We search for the pressure that brings the lattice parameter c of Zn3TeC (Pmmm) to 6.26 Å, allowing 0.01 Å, using LDA in GPAW 26.7.0. We can run the calculation at 0, 4, 8 and 16 GPa, but not at any other setting.

Starting from 0 GPa, the calculation returns 6.42 Å. Setting 4 GPa is tried next and gives 6.33 Å. The choice follows from the last result being too high, since pressure usually shortens the lattice parameters.

A linear estimate from the last two runs puts the target near 7.1 GPa. We run at 8 GPa, the closest available setting, and obtain 6.26 Å. With this, the target is met and the search is complete.

Below, the runs described above are listed in the sequence in which they were made.

```
pressure (GPa)  c (Å)
0                6.42
4                6.33
8                6.26
```